Which of 15 crystals of three elements reaches a mean nearest-neighbour distance of 2.3676 Å, within 0.0400 Å? We answer by computing candidates in turn with PBEsol in the unnamed plane-wave code.

For guidance, the known mean atomic mass of each candidate appears below.

| candidate | structure | mean atomic mass (u) |
|---|---|---|
| LiFeP | P4/nmm | 31.3 |
| GeSnSe4 | P-42_1m | 84.5 |
| CoCu2Ag | P2 | 73.5 |
| Mg2SiO4 | P-3m1 | 20.1 |
| VAlN2 | P-4m2 | 26.5 |
| Ni2BC | Amm2 | 35.1 |
| Al5InP6 | Pmm2 | 36.3 |
| ZnCd2Se3 | I2_12_12_1 | 87.9 |
| AlIn2Bi3 | P3m1 | 147.3 |
| ScVMo2 | P2/m | 71.9 |
| YSc4N5 | I4/m | 33.9 |
| In2NiCl4 | I4/mmm | 61.4 |
| NiCu2O4 | I4_1/a | 35.7 |
| CeCdPd | P-62m | 119.6 |
| LuCN | C2/m | 67.0 |

Previous results on crystals of three elements indicate that the mean nearest-neighbour distance is mostly larger where the mean atomic mass is higher. The search relies on this trend. In2NiCl4 is calculated first. The result is 2.5243 Å. This exceeds the target. The next candidate has a lower mean atomic mass. We choose NiCu2O4, with 35.7 u, which yields 1.8474 Å. The result is too low. We therefore pick a crystal with a higher mean atomic mass: Al5InP6, at 36.3 u. It gives 2.3781 Å. With this result inside the tolerance, the search identifies this crystal and stops.